Which of 11 crystals that contain zirconium has a density of 5.7 g/cm³, within 0.1 g/cm³? The density is calculated with PET-OMAD-S in UPET, one candidate at a time.

Each candidate's mean atomic mass is already available. Here they are.

```
candidate   structure  mean atomic mass (u)
Sc3ZrB2C4        Amm2                  29.6
ZrSO           P4/nmm                  46.4
ZrTi2NbSi4       Pmmm                  49.0
ZrHfO4           Pmmn                  55.6
Zr2TaB6          R-3m                  47.6
ZrTaV4          I-4m2                  79.3
ZrHfCN             Pm                  73.9
Sr2ZrHfO6      P4/mbm                  54.1
ZrSO            P2_13                  46.4
Zr2SN2       P6_3/mmc                  48.5
Zr2CuSb3        P-4m2                 101.9
```

In earlier results for crystals that contain zirconium, a higher density mostly came with a higher mean atomic mass, so the mean atomic mass serves as a guide. The first candidate is Zr2TaB6, with a density of 8.2 g/cm³. The result is above the target. Moving to a lower mean atomic mass, we try ZrSO (P4/nmm) (46.4 u), which gives 5.7 g/cm³. This is the crystal we were looking for, found after two runs.